# Finding the biaxial strain in the (0001) plane that gives Si (P6_3/mmc) the wanted density

I looked for the biaxial strain in the (0001) plane that brings the density of Si (P6_3/mmc) to 2.28 g/cm³, within 0.01 g/cm³, using PBEsol in SIESTA. The calculations can only be done at -2.25, -1.5, -0.75 and 0 %. Any answer has to come from that set.

The first run, at -1.5 %, gives 2.35 g/cm³.

As the value is too high and stretching a crystal usually lowers its density, the search shifts to -0.75 %. That run gave 2.32 g/cm³.

A straight line through the last two runs hits the target at about +0.25 %. The nearest setting available is 0 %, which gives 2.29 g/cm³.

That sits within the tolerance of the target, so no further runs are needed. Total: three runs.